### Exercise: screening crystals that contain magnesium by mean nearest-neighbour distance

Problem: among 11 crystals that contain magnesium, find one with a mean nearest-neighbour distance within 0.0300 Å of 1.8759 Å. Method: WC, in SIESTA, calculating one candidate after another.

For each candidate, the mean atomic mass is known in advance. It is listed here.

```
candidate   structure  mean atomic mass (u)
MgHgSi2S6          R3                  47.3
MgCu2SnS4         I-4                  49.8
Mg2SiGeO6        C2/m                  24.5
Mg3CdSe2S2         Pm                  50.9
MgZn2Cd2S5        R3m                  54.0
MgC2           I4/mmm                  16.1
MgZnO2          P-6m2                  30.4
MgH2             Pnma                   8.8
MgTl        CsCl type                 114.3
Mg3ZnSeS3        Pmm2                  39.2
CaMgNCl         I-4m2                  28.5
```

Earlier calculations on crystals that contain magnesium show that the mean nearest-neighbour distance mostly increases with the mean atomic mass. This rule, which we apply only to crystals that contain magnesium, guides the choice.

A calculation for MgZn2Cd2S5 comes first and yields 2.4036 Å.

Too high. We therefore choose MgC2, whose mean atomic mass is lower (16.1 u), and find 1.5899 Å.

A straight line through the last two results puts the target at a mean atomic mass of about 29.4 u. Of the remaining crystals, CaMgNCl comes nearest (28.5 u), and it gives 2.2696 Å.

Drawing a straight line through the last two points, we expect the target near a mean atomic mass of 21.3 u. The closest remaining candidate is Mg2SiGeO6, at 24.5 u, which yields 1.8886 Å.

This is the crystal we were looking for, so the search ends after four runs.